The task is to find the share of Rh replaced by Al at which CuRhO2 (R-3m) has a heat capacity at 300 K of 18.1 J/(K·mol of atoms), to within 0.1 J/(K·mol of atoms). The answer is sought through PBEsol calculations in VASP 6.6.1. Runs can be performed only at 0, 33.3, 66.7 and 100 %.

The search begins at 0 %, which gives 18.7 J/(K·mol of atoms). At the extreme setting used first, the value was too high. This leaves only the settings on one side to be tried. The run at 66.7 % gives 18.1 J/(K·mol of atoms). That result lies within the tolerance, and the search is complete.